Sb2S3 (single layer): solving for the biaxial strain in its plane at a given maximum zone-centre phonon frequency without LO shift

Target: a maximum zone-centre phonon frequency without LO shift of 296 cm⁻¹ for Sb2S3 (single layer), give or take 1 cm⁻¹. The setting to find is the biaxial strain in its plane. Calculations are done with PBEsol in GPAW. The available settings are -1, -0.5, 0, +0.5 and +1 %. There are no runs at any other setting.

The first calculation, at 0 %, yields 289 cm⁻¹. Too low, and one run alone gives no direction. At -0.5 % the result is 292 cm⁻¹.

Draw a straight line through the last two points: it hits the target near -1.17 %. We take -1 %, the closest setting, and get 296 cm⁻¹. That is close enough to 296 cm⁻¹, within the tolerance, so the search ends after three runs.